The share of In replaced by Al that brings the Young's modulus of GaIn3Sb2As2 (Pmm2) to 73 GPa ± 1 GPa is sought, using PET-MAD-S 1.6 in UPET. Permitted settings for the runs are 0, 33.3, 66.7 and 100 %. Intermediate values are not available.

At 100 %, the result is 84 GPa.
The first run already used a setting at the end of the range, and its value came out too high. That leaves only the settings on one side of it, so the next run uses 33.3 %. It gives 70 GPa.
Next is 66.7 %, between 33.3 % and 100 %, which bracket the target. It gives 75 GPa.
Look at 33.3 % and 66.7 %. No other setting lies between them. The target of 73 GPa falls between their results. But both results miss the tolerance. So the search ends with 66.7 % as the closest, at 75 GPa. Drawing a straight line between the two results gives about 53 %.

Below, the runs appear in the order in which they were made, with their results.

```
share replaced (%)  Young's modulus (GPa)
100                                    84
33.3                                   70
66.7                                   75
```